### Screening of crystals that contain lanthanum for a target volume per atom

Target: a volume per atom of 23.98 Å³ within 0.60 Å³, among 9 crystals that contain lanthanum. Each candidate was calculated individually with PET-OMat-S using UPET. The candidates and their known values of mean atomic mass are given in the table below.

| candidate | structure | mean atomic mass (u) |
|---|---|---|
| La2Ga5In5Co | I-4m2 | 96.88 |
| KLaSiS4 | P2_1/m | 47.76 |
| Cs3LaLu2S6 | C2/m | 90.00 |
| LaY3N4 | Pm-3m | 57.71 |
| LiLaGa6 | P4/mmm | 70.52 |
| La3TiO6 | P-62m | 56.06 |
| LaScH4 | R-3m | 31.32 |
| LaZnNi2Si | I4mm | 69.95 |
| LaAl2FeO6 | I-42m | 34.47 |

For crystals that contain lanthanum, earlier results indicate that the volume per atom tends to be larger when the mean atomic mass is higher. This was used to select the next candidate.

1. First, La3TiO6 was calculated. The result is 20.39 Å³.
2. The value lies below the target. LaZnNi2Si, whose mean atomic mass is higher at 69.95 u, was calculated next and gives 16.99 Å³.
3. LaZnNi2Si moved the result away from the target. The mean atomic mass thus does not fully govern the outcome, and the search was continued. Since the value falls short of the target, La2Ga5In5Co was taken next because of its higher mean atomic mass of 96.88 u. The result is 23.89 Å³.

This crystal is the one sought, and the search ends after three runs.